Goal: find the pressure at which the density of MoSeS (P-6m2) reaches 6.595 g/cm³, within 0.020 g/cm³. We run LDA calculations in CP2K. The only settings we can calculate are 0, 1, 2 and 3 GPa.

Starting point 2 GPa. Result: 6.498 g/cm³.

The current value is too low. Because pressure raises the density, the search continues with 3 GPa and gets 6.587 g/cm³.

The value is close enough to 6.595 g/cm³, so the search closes after two runs.